We search 13 crystals that contain arsenic for a band gap of 0.522 eV, within 0.060 eV, using r2SCAN calculations in GPAW 26.7.0, one candidate after another. Structures were not relaxed with the method used here but earlier, with PBE.

The mean atomic mass of each candidate is already known and is listed below:

```
candidate	structure	mean atomic mass (u)
AlGa2SbAs2	I-4m2	73.0
SrPd2AsP	P4mm	81.3
GaInSbAs	Pmm2	95.3
CuSnAs2	I-42d	83.0
BaNi2AsP	Cmmm	72.1
InAs	wurtzite	94.9
RuAsP	Pmn2_1	69.0
Al7InAs3P5	Cm	42.7
CsRbPdBiAs	Amm2	121.7
Ga2In4As3P3	Cm	76.4
AlGa2As2P	I-4m2	57.9
Al3Sb2As	I-4m2	66.6
Al2BiAs	R3m	84.5
```

The choice is guided by earlier results for crystals that contain arsenic, where a smaller band gap is mostly found together with a higher mean atomic mass.

The search begins with GaInSbAs, whose band gap is 0.000 eV.

With the value below the target, SrPd2AsP is chosen for its lower mean atomic mass of 81.3 u. It yields 0.000 eV.

That is too low, so the next candidate should have a lower mean atomic mass: Al3Sb2As, with 66.6 u. It gives 1.295 eV.

Drawing a straight line through the last two results gives a mean atomic mass of about 75.4 u. The closest remaining candidate is Ga2In4As3P3, at 76.4 u, which gives 0.210 eV.

From a linear estimate based on the last two results, the target lies near a mean atomic mass of 73.6 u. We take AlGa2SbAs2 (73.0 u) and get 0.559 eV.

Since the result lies within the tolerance, the search is over and this crystal is the one sought.